Out of 10 crystals of space group P3m1 that contain germanium, I looked for one with a lattice parameter a of 3.917 Å, within 0.020 Å. Each candidate was calculated in turn using MS2 in VASP.

The table below gives the mean atomic mass of every candidate, which was known beforehand.

```
candidate  mean atomic mass (u)
SiGe5Sn2                   78.6
Si3Ge4C                    48.3
Ge5Sn2Pb                  101.0
Si3Ge5                     55.9
Ge5Sn2C                    76.6
Ge5Sn3                     89.9
SiGe                       50.4
Ge5Pb3                    123.1
MgGeN2                     31.2
SiGe6Sn5                   88.1
```

Previous results indicate that, for crystals of space group P3m1 that contain germanium, those with a higher mean atomic mass tend to have a larger lattice parameter a as well. I used this to select the candidates.

I began with SiGe6Sn5, which gives 4.262 Å.

The value is above the target, so the next candidate has a lower mean atomic mass. This is Si3Ge5 (55.9 u), which gives 3.942 Å.

The last two results give a linear estimate of about 53.4 u for the mean atomic mass. Among those left, SiGe comes nearest at 50.4 u, and its result is 3.922 Å.

The result is within the tolerance of the target, which means this is the crystal being looked for. The search took three runs.